Setting the mean nearest-neighbour distance of Al5Ir (R-3c) by adjusting the biaxial strain in the (0001) plane

I want the biaxial strain in the (0001) plane at which Al5Ir (R-3c) has a mean nearest-neighbour distance of 2.72 Å, to within 0.01 Å. To find it, I run PBEsol calculations in Quantum ESPRESSO 7.5. The settings available to me are -1.6, -0.8, 0, +0.8 and +1.6 %, and nothing in between.

My first calculation is at 0 %, and the result is 2.68 Å.
+1.6 % is the next setting I try, because the value is too low and stretching a crystal usually moves its atoms apart. It yields 2.72 Å.
I am now within the tolerance of the target and stop after two runs.